The aim is to find, among 13 crystals that contain palladium, a crystal whose shear modulus is 26.0 GPa to within 2.0 GPa. The shear modulus was computed with SevenNet-0 in SevenNet, one candidate at a time. Below, the candidates are listed together with their formation energy from earlier calculations.

| candidate | formation energy (eV/atom) |
|---|---|
| AlCuPd2 (Pmmm) | -0.55 |
| Co3PdIr (P2/m) | 0.11 |
| Fe2Co3Pd3 (R-3m) | 0.02 |
| TaPd (R-3m) | -0.12 |
| YCdPd (P-62m) | -0.71 |
| Mn2FePd9 (P4/mmm) | -0.16 |
| Fe2CoPdB2 (Cm) | -0.20 |
| NiPd (WC type) | 0.07 |
| InCu4Pd (F-43m) | -0.09 |
| Ni2PdIrGe4 (Pm) | -0.38 |
| Fe2PdPt (Pmmm) | -0.17 |
| La2PdPtBi2 (R3m) | -1.02 |
| SrCa3In2Pd4 (P1) | -0.70 |

In earlier results for crystals that contain palladium, the formation energy and the shear modulus mostly rise together, so that a higher formation energy goes with a higher shear modulus. We use this to pick candidates.

Starting with La2PdPtBi2, we obtain a shear modulus of 23.4 GPa. The value lies below the target. A crystal with a higher formation energy is therefore next: YCdPd, whose formation energy is -0.71 eV/atom. It gives 12.5 GPa. Here the rule of thumb does not hold: YCdPd moves the result away from the target. Other factors besides the formation energy evidently matter, and the search continues. Since the result is too low, we moved to a higher formation energy and calculated Ni2PdIrGe4 (-0.38 eV/atom), obtaining 26.1 GPa. With this result, the crystal is identified after three runs.